At which biaxial strain in its plane does the film height of TaMoTeSe3 (single layer) reach 3.640 Å, within 0.007 Å? We answer this with PBEsol calculations in SIESTA 5.4.2. The available runs cover -2, -1, 0, +1 and +2 %, and no other settings.

Our first run is at 0 %. The result is 3.585 Å. This value is below the target. With only one point, the direction is not yet clear, so we try +2 % next and get 3.534 Å. Fitting a straight line through the last two runs gives about −2.2 % for the target. The next run is therefore at −2 %, the nearest available setting, and gives 3.654 Å. The target lies between the results at −2 % and 0 %, so the next run is at −1 %, between the two. It gives 3.621 Å. The search ends without a match. The target of 3.640 Å lies between the results for −2 % and −1 %, which are neighbours among the available settings, and both miss the tolerance. Of the two, −2 % comes closest with 3.654 Å. Drawing a straight line between them puts the target at about −1.6 %.